Aim: find among 13 crystals that contain arsenic one whose effective electron mass is 0.30 mₑ, within 0.03 mₑ. Candidates are run one by one with SCAN in VASP.

The minimum direct gap of each candidate is known from earlier calculations:

| candidate | structure | minimum direct gap (eV) |
|---|---|---|
| Al4Sb3As | I-42m | 1.3 |
| AlAuAsCl | R3m | 1.2 |
| CaNbAsO6 | P312 | 2.9 |
| BaNbAsO6 | P312 | 2.5 |
| B5SbAs4 | R3m | 1.9 |
| GaIn4AsP4 | Imm2 | 0.8 |
| AlInAs2 | P-4m2 | 1.1 |
| In2AsP | Pmn2_1 | 0.4 |
| GaAs | zinc blende | 0.7 |
| AlInAs2 | P3m1 | 0.9 |
| AlIn4AsP4 | Imm2 | 1.1 |
| AlAuAsI | R3m | 1.4 |
| Ga5SbAs2P2 | Imm2 | 0.7 |

The choice is steered by earlier results for crystals that contain arsenic, in which minimum direct gap and effective electron mass mostly rise together, a larger minimum direct gap going with a larger effective electron mass. We begin with GaIn4AsP4. Its effective electron mass is calculated as 0.06 mₑ. As the result is below the target, the next candidate should have a larger minimum direct gap. AlAuAsI, at 1.4 eV, comes out at 0.15 mₑ. On a straight line through the last two results, the target would lie at a minimum direct gap of roughly 2.4 eV. Among the remaining candidates BaNbAsO6 comes closest, with 2.5 eV. It gives 0.73 mₑ. By a linear estimate the target sits at a minimum direct gap of about 1.7 eV, so the next candidate is B5SbAs4, with 1.9 eV, the nearest of those left. Result: 0.29 mₑ. This crystal meets the target of 0.30 mₑ, so no further candidates need checking.